Which of these 12 crystals that contain strontium has a formation energy of -1.535 eV/atom, within 0.090 eV/atom? To find out, I calculate the formation energy for one candidate at a time with PBE in VASP 6.6.1.

The table below lists the mean nearest-neighbour distance for each candidate, taken from earlier calculations.

| candidate | mean nearest-neighbour distance (Å) |
|---|---|
| SrCaCu2Bi4 (P4mm) | 3.0320 |
| BaSrTi2O6 (P4mm) | 2.0811 |
| SrMnS3 (P6_3mc) | 2.5226 |
| Sr2ZrMnO6 (P4/mmm) | 2.1200 |
| Sr2RuSnO6 (P4/mcc) | 2.1383 |
| SrLi4Te2Br2 (P4/mmm) | 2.8037 |
| SrBe3O4 (P-62c) | 1.7098 |
| SrLiLaZr3O9 (P3m1) | 2.1077 |
| Sr2TaGaO6 (C2/m) | 2.1157 |
| Sr3GeSe (P3m1) | 3.1272 |
| Sr2AlIn3S8 (Pm) | 2.4903 |
| CsSrI2Cl (P4/mmm) | 3.3035 |

Among crystals that contain strontium, a larger mean nearest-neighbour distance has mostly gone with a higher formation energy in earlier results. That helped decide which candidate to try.

The first calculation, for SrLiLaZr3O9, gave -3.183 eV/atom.

The value is too low, so the next choice was SrCaCu2Bi4, whose mean nearest-neighbour distance is larger at 3.0320 Å. It came out at -0.365 eV/atom.

From the two latest results, a straight line suggests a mean nearest-neighbour distance of roughly 2.6482 Å. Among the remaining candidates, SrMnS3 is closest with 2.5226 Å. Its result was -1.102 eV/atom.

A straight line through the last two results puts the target at a mean nearest-neighbour distance of about 2.2233 Å. Of the candidates left, Sr2RuSnO6 comes nearest, at 2.1383 Å, and it gave -1.971 eV/atom.

A linear estimate from the last two results points to a mean nearest-neighbour distance of about 2.3311 Å. I took Sr2AlIn3S8, the nearest of those left with 2.4903 Å, and got -1.137 eV/atom.

To answer your question: we did not find a match. The rule guiding the search, together with what we have computed, puts the mean nearest-neighbour distance of the wanted crystal somewhere from 2.1383 Å to 2.4903 Å. None of the candidates we have not yet tried lies in that window. The nearest result was that of Sr2AlIn3S8, with -1.137 eV/atom.